## Choice of biaxial strain in the (11-20) plane for a target density of Nb4AlC3 (P6_3/mmc)

The density of Nb4AlC3 (P6_3/mmc) should reach 7.010 g/cm³, within 0.010 g/cm³. The biaxial strain in the (11-20) plane needed for this is found by PBE calculations in VASP. Runs can be made at -2.25, -1.5, -0.75 and 0 % and at no other settings.

The run at 0 % comes first and gives 6.934 g/cm³.

The current value is too low, and stretching a crystal usually lowers its density. The search therefore moves to -0.75 %, which yields 7.007 g/cm³.

The result is within tolerance, which ends the search after two runs.